Searching crystals that contain lanthanum for a set formation energy

The task was to find, among 10 crystals that contain lanthanum, one whose formation energy was -3.3776 eV/atom within 0.1000 eV/atom. Candidates were calculated one at a time with PBEsol in SIESTA.

Earlier calculations had given the mean nearest-neighbour distance for every candidate, as listed below.

```
candidate	structure	mean nearest-neighbour distance (Å)
La2CdNiO6	R-3	2.02
LaZn2Si2	Imm2	2.59
LaScAl2O6	Imm2	1.96
LaAgSb2	P4/nmm	3.02
LaYSi2O7	C2	1.76
LaInAu2O4	C2/m	2.08
LaPt2GeSn	Pmm2	2.71
LaLuAl2O6	Imm2	1.98
LaTl3	Cu3Au type	3.40
La4SnPb3O4	I4mm	2.64
```

Earlier results for crystals that contain lanthanum showed that those with a larger mean nearest-neighbour distance mostly had a higher formation energy, and this guided the choice.

1. The search began with LaPt2GeSn, at -0.8854 eV/atom.
2. Too high: the next choice was LaScAl2O6, whose mean nearest-neighbour distance was smaller at 1.96 Å. The result was -3.3722 eV/atom.

With this result the crystal was identified, and the search was complete.